### Search over biaxial strain in the (001) plane for a target volume per atom in Ti3VO8 (Cm)

The target is a volume per atom of 11.90 Å³ for Ti3VO8 (Cm), with a tolerance of 0.02 Å³. We vary the biaxial strain in the (001) plane and compute each setting with MACE-MPA-0+D3(BJ) in MACE 0.3.16. The setup permits runs at -3, -2, -1 and 0 %. No intermediate or further settings enter the calculation.

The first run, at 0 %, gives 12.03 Å³. So far the value is too high. We know that stretching a crystal usually gives it more volume. The next run therefore uses −2 % and returns 11.79 Å³. From a linear estimate through the last two points, the target lies at about −1.1 %. At the nearest setting, −1 %, we find 11.90 Å³. That meets the tolerance, so no further run is needed.